The task is to determine the biaxial strain in its plane that brings the film height of VSnS4 (single layer) to 2.869 Å ± 0.007 Å, by calculations with PET-OMat-S in UPET 0.3.1. The accessible settings are limited to -2, -1, 0, +1 and +2 %.

A first calculation at -1 % yields 2.906 Å.

This is too high, and one run does not show which direction to take. A second run at -2 % gives 2.939 Å.

A linear estimate from the last two results puts the target near +0.1 %. The closest setting available, 0 %, gives 2.873 Å.

The target was 2.869 Å. This result is within the tolerance, so no further run is needed.

Below, the same runs appear in tabular form, earliest first.

```
strain (%)  height (Å)
-1               2.906
-2               2.939
0                2.873
```